# Finding the thickness of a film with (11-20) faces at which Al2InN3 (P3m1) reaches a given electron affinity

I looked for the thickness of a film with (11-20) faces at which the electron affinity of Al2InN3 (P3m1) comes to 4.07 eV, within 0.01 eV, using HSE06@PBE in GPAW. The structures used here were relaxed beforehand with PBE. The setup allows runs at 4.9, 6.5, 8.1 and 9.8 Å and at no other settings.

The first run, at 9.8 Å, gives 3.87 eV. With the first run at the limit of the range giving a value that was too low, every remaining setting lies on one side of it. Next in line was 8.1 Å, which gave 3.90 eV.

Right direction, too short a step. Going further, to 6.5 Å, gives 3.92 eV. The last step went the right way but not far enough, so the next run is at 4.9 Å, further on. It gives 4.07 eV. That is within the tolerance of the target, so the search ends here.